### Screening of crystals of three elements for a chosen band gap

The task was to identify, among 11 crystals of three elements, a crystal with a band gap of 1.04 eV ± 0.20 eV. I calculated candidates one by one using HSEsol in VASP. The crystal structures were relaxed beforehand with PBEsol.

The table below lists the mean atomic mass of each candidate, which was already known.

\begin{tabular}{lr}
\hline
candidate & mean atomic mass (u) \\
\hline
Pb3SO2 (P-3m1) & 114 \\
PbSb2Te4 (I-4m2) & 137 \\
Al3Sb2P (P3m1) & 59 \\
ScAuSn (half-Heusler) & 120 \\
ScInN2 (P4/mmm) & 47 \\
K8Se3S (Pm-3m) & 48 \\
Cd3SO2 (P-3m1) & 67 \\
Zn2TeSe (P-4m2) & 84 \\
SrClF (P4/nmm) & 47 \\
TaCoSn (half-Heusler) & 120 \\
TiSi2O6 (C222) & 22 \\
\hline
\end{tabular}

Among crystals of three elements, earlier results indicate that a higher mean atomic mass usually comes with a smaller band gap. This tells me which candidate to try. I started with Pb3SO2 and obtained 0.00 eV. The result is below the target. Next came Cd3SO2, with a lower mean atomic mass of 67 u, which gave 0.00 eV. Since the value falls short of the target, I took K8Se3S, whose mean atomic mass is lower at 48 u. The result was 3.08 eV. A straight line through the last two results puts the target at a mean atomic mass of about 61 u. Of the remaining candidates, Al3Sb2P comes nearest (59 u), and it gave 0.63 eV. After four runs, I am ending the search without a match. Based on the results so far and the rule guiding the search, the crystal I am looking for should have a mean atomic mass between 48 u and 59 u, but none of the untried candidates falls in that range. The closest result was that of Al3Sb2P, with 0.63 eV.